Reaching a target minimum direct gap for MoTe2O9 (P-3m1) by adjusting the pressure

Which pressure gives MoTe2O9 (P-3m1) a minimum direct gap of 1.00 eV? We accept any result within 0.03 eV. To find out, we run PBEsol calculations in GPAW. Keep in mind that only a few settings are available. They are 0, 3, 6 and 9 GPa.

The first run is at 0 GPa. It gives 0.61 eV.

A result that is too low at the outermost setting leaves only one direction open. The subsequent run therefore used 6 GPa, for which the value was 0.99 eV.

We have hit the target within the tolerance. The search is over.